We want the Fermi velocity of TiNbGe2 (Cmmm) to be 4.397 ×10⁵ m/s, within 0.005 ×10⁵ m/s. The question is which biaxial strain in the (001) plane gives this. Calculations with r2SCAN in VASP answer it. The allowed settings are -1.5, -1, -0.5 and 0 %. We cannot run a calculation at any other setting.

At 0 %, the first calculation gives 4.382 ×10⁵ m/s. Since the first run sits at the end of the range and gives a value that is too low, only one direction is open. We try -1 %. This gives 4.425 ×10⁵ m/s. Fit a straight line to the last two points. The target falls at about -0.35 %. So the next run is at -0.5 %. It gives 4.396 ×10⁵ m/s. This meets the target of 4.397 ×10⁵ m/s within the tolerance. The search took three runs.